Looking for the share of Al replaced by Mn that gives AlNi (CsCl type) a net spin moment per atom of 1.1 μB (within 0.1 μB). Using PBEsol in Quantum ESPRESSO. The available settings are 25, 50, 75 and 100 %. Nothing in between can be run.

Started at 75 %. Result: 1.6 μB. Too high. One run does not show which way to go. Second run at 50 %: 1.1 μB. This meets the target of 1.1 μB. Done after two runs.